UPET calculations with PET-MAD-S 1.6 guide the search. The target is a density of 4.328 g/cm³ for AlAgS2 (P3m1), within 0.020 g/cm³. We vary the biaxial strain in the (0001) plane. Our data set gives results at -3, -1.5, 0, +1.5 and +3 % only.

The search starts at -3 %, with a result of 4.692 g/cm³. Physics points the way here: stretching a crystal usually lowers its density. With the value too high, we pick 0 %. The result is 4.491 g/cm³. The linear estimate from the last two runs is about +2.4 %. The nearest setting we can use is +3 %. The result is 4.317 g/cm³. That is close enough to 4.328 g/cm³, and we stop here after three runs.